## Worked exercise: searching crystals of space group R3m that contain phosphorus for a given density

The task is to find, among 14 crystals of space group R3m that contain phosphorus, a crystal with a density of 3.272 g/cm³, within 0.090 g/cm³. The density is computed for one candidate after another, using PET-OMat-S in UPET.

Each candidate's mean atomic mass is given below. These values are known before the search begins.

```
candidate,mean atomic mass (u)
Al5SbAs3P,51
CdSnAsP,84
In2PN,69
Ga2In5As3P4,76
BaZrPCl,74
Ba3AsPO8,50
In7As6P,92
Al2In5Sb2P5,73
AlIn4P4N,62
ZnSiP2,39
GaIn6P7,70
In2BiP,117
AlB4P4N,21
Al2Ga3As4P,59
```

Among crystals of space group R3m that contain phosphorus, a higher mean atomic mass mostly goes with a higher density. This is known from earlier results. It helps us choose the next candidate.

Step 1: calculate Ga2In5As3P4. The result is 4.808 g/cm³. That value is too high. A lower mean atomic mass should help, so we try ZnSiP2 (39 u). The result is 3.296 g/cm³. We are done. The answer is ZnSiP2, with 3.296 g/cm³. In total we made two runs.